Calculations with PET-OMAD-S, run in UPET, are used to find the biaxial strain in the (0001) plane at which Si2Ge3 (R-3m) has a mean nearest-neighbour distance of 2.389 Å to within 0.002 Å. No settings other than -2.4, -1.2, 0, +1.2 and +2.4 % are available for calculation.

The search starts at 0 %, which gives 2.402 Å. The value so far is too high. Since stretching a crystal usually moves its atoms apart, the next setting is -1.2 %, which gives 2.388 Å. The result is close enough to the target, and no further runs are needed.